## Adjusting biaxial strain in the (010) plane to reach a target band gap for Cu2SiS3 (Cmc2_1)

At which biaxial strain in the (010) plane does the band gap of Cu2SiS3 (Cmc2_1) reach 1.50 eV, within 0.01 eV? I answer this with r2SCAN calculations in the unnamed code. The available settings are 0, +0.75, +1.5 and +2.25 %. I cannot run the calculation at any other value.

My first run is at 0 % and gives 1.54 eV. Because the first run, at the end of the range, gave a value that was too high, I could only move in one direction. I chose +1.5 % and obtained 1.47 eV. The straight line through the last two results crosses the target at about +0.86 %. At the nearest setting, +0.75 %, I get 1.51 eV. That is within the tolerance, so the search stops here.

Below is the full list of runs described above, from first to last.

```
strain (%)  band gap (eV)
0                    1.54
1.5                  1.47
0.75                 1.51
```